# Tuning the strain normal to the plane of ZrHfGe2O8 (I-4) by biaxial strain in the (001) plane

Using SevenNet with SevenNet-0, the search determines the biaxial strain in the (001) plane at which the strain normal to the plane of ZrHfGe2O8 (I-4) equals −1.7 %, within a tolerance of 0.2 %. Calculations are limited to a fixed set of settings, namely -2, -1, +1 and +2 %.

The search begins at −1 %, where the calculation gives 0.9 %. The value obtained so far is too high. Because a crystal that is stretched in a plane usually gets thinner across it, the search moves to +2 %, which gives −1.7 %. This meets the target within the allowed tolerance, and the search ends with two runs in total.